This record follows a search through 12 crystals of two elements for a volume per atom of 15.6 Å³, within 0.8 Å³. Each candidate is calculated in turn with PBEsol+D4, using the unnamed plane-wave code.

Each candidate's mean atomic mass is known in advance and appears in the table below.

```
candidate         mean atomic mass (u)
AlNi (Cmmm)                         43
SnTe (rock salt)                   123
TiB2 (P6/mmm)                       23
SiC (wurtzite)                      20
InSe (R3m)                          97
MgS (rock salt)                     28
Ba2Os (I4/mmm)                     155
Al2Cu (I4/mmm)                      39
TaN (P-62m)                         97
AgBr (rock salt)                    94
YSb (rock salt)                    105
TiC (rock salt)                     30
```

We rely on a trend seen in earlier results for crystals of two elements. Those with a higher mean atomic mass mostly have a larger volume per atom.

For the first candidate, SiC, the volume per atom comes out as 10.2 Å³.

Since the value falls short of the target, Al2Cu was taken next because of its higher mean atomic mass of 39 u. The result is 15.3 Å³.

This crystal is the one the search was for. It took two runs to find it.